Al4Sb3P (P-4m2): reaching a target mean nearest-neighbour distance by varying the shear strain between [001] and [110]

The question here is at which shear strain between [001] and [110] the mean nearest-neighbour distance of Al4Sb3P (P-4m2) reaches 2.5595 Å, within 0.0007 Å. Calculations with PBEsol in VASP 6.6.1 answer it. Keep in mind that we can only run the calculations at 0, +1.5, +3 and +4.5 %, so the answer has to be one of those settings.

At 0 %, the starting point, the result is 2.5724 Å. Starting at an extreme setting has a useful consequence here: the value was too high, so every remaining candidate lies on the same side. The next run used +1.5 % and returned 2.5679 Å. Drawing a straight line through the last two results puts the target at roughly +4.3 %. The closest setting I could use is +4.5 %, and it gives 2.5591 Å. That is within the tolerance, so the search stops here.